# Finding the share of Sn replaced by Ge at which Sn2SeS (single layer) reaches a given lattice parameter b

At which share of Sn replaced by Ge does Sn2SeS (single layer) have a lattice parameter b of 4.223 Å, within 0.008 Å? The calculations below, done with PBEsol in GPAW 26.7.0, answer this. Runs are possible only at 0, 16.7, 50, 83.3 and 100 %.

The first setting is 100 %. The result is 4.051 Å. With the first run at the limit of the range giving a value that was too low, every remaining setting lies on one side of it. Next in line was 83.3 %, which gave 4.072 Å.

Still short of the target in the right direction. A run at 16.7 %, further on, gives 4.176 Å. Since the last step helped but not enough, the next setting is 0 %, which gives 4.219 Å. That is close enough to 4.223 Å, so no further runs are needed.